**Adjusting share of N replaced by P to reach a target mean nearest-neighbour distance in AlBN2 (P-6m2)**

For AlBN2 (P-6m2), the share of N replaced by P is varied until the mean nearest-neighbour distance comes to 1.764 Å within 0.030 Å, with each run calculated by rVV10 in VASP 6.6.1. At present, the calculations can be carried out at 0, 25, 75 and 100 % only.

The first run, at 0 %, gives 1.667 Å.

Too low at the extreme setting means the remaining settings are all on one side. The next run uses 25 % and returns 1.832 Å.

No available setting gives a result within the tolerance. The target 1.764 Å falls between the results for 0 % and 25 %, two neighbours, and 25 % comes closest at 1.832 Å. Interpolating in a straight line gives about 15 %.